**Searching crystals of space group R3m that contain nitrogen for a target density of states near the Fermi level**

We want to find, among 10 crystals of space group R3m that contain nitrogen, one with a density of states near the Fermi level of 0.49 states/eV per atom give or take 0.01 states/eV per atom. Each candidate is calculated in turn using VASP 6.6.1 with r2SCAN+rVV10. Before these calculations, the crystal structures had been relaxed with rev-vdW-DF2.

The following table gives the mean atomic mass of each candidate, known before the search starts.

```
candidate  mean atomic mass (u)
CrCuIN                    64.11
RuSnN2                    61.95
Co2NF                     37.72
GaB3Sb2N2                 46.71
CaRuN2                    42.29
AlGaSbN                   58.12
GaInSbN                   80.08
RuPbN2                    84.07
BaRuN2                    66.60
AlInBrN                   58.93
```

Among crystals of space group R3m that contain nitrogen, a higher mean atomic mass has mostly gone with a higher density of states near the Fermi level in earlier results, and the search uses this to choose candidates.

First up is RuSnN2. The calculation gives a density of states near the Fermi level of 0.38 states/eV per atom.

Too low, so we pick a candidate with a higher mean atomic mass. BaRuN2 has 66.60 u and gives 0.48 states/eV per atom.

So BaRuN2 is the crystal we were looking for, with a value of 0.48 states/eV per atom, found in two runs.